It is to be determined at which biaxial strain in the (0001) plane the band gap of Hf4SeS7 (P3m1) reaches 1.445 eV, within 0.010 eV. This is answered by calculations with HSE06@PBE in GPAW. Relaxed structures from PBE+D3(BJ) served as input for the calculations reported here. The available settings are limited to -2.25, -1.5, -0.75 and 0 %, and no runs are possible at other values.

Starting at 0 %, the first result is 1.582 eV. With the first run made at a limit of the range and its value too high, settings on only one side are left for consideration. -0.75 % is selected next. The result is 1.532 eV. From a linear estimate based on the last two results, the target is expected near -2.05 %. The closest setting that can be used is -2.25 %, where 1.307 eV is obtained. A straight line through the last two runs reaches the target at about -1.33 %. The nearest available setting, -1.5 %, is used next and gives 1.444 eV. This result is accepted as within the tolerance, and the search is concluded.